Calculations with PBE+D3(BJ) in GPAW tell us at which strain along [001] under uniaxial stress the uniaxial stress of HfPtS4 (P2/m) equals 1.44 GPa within 0.10 GPa. The available runs use -1.6, -0.8, +0.8 and +1.6 %, and nothing lies in between.

The first run, at −0.8 %, gives −0.73 GPa.

So far the value is too low. We know that more stretching needs more tensile stress. This points to +1.6 % as the next setting, and it yields 1.39 GPa. That is close enough to the target of 1.44 GPa, and the search ends here.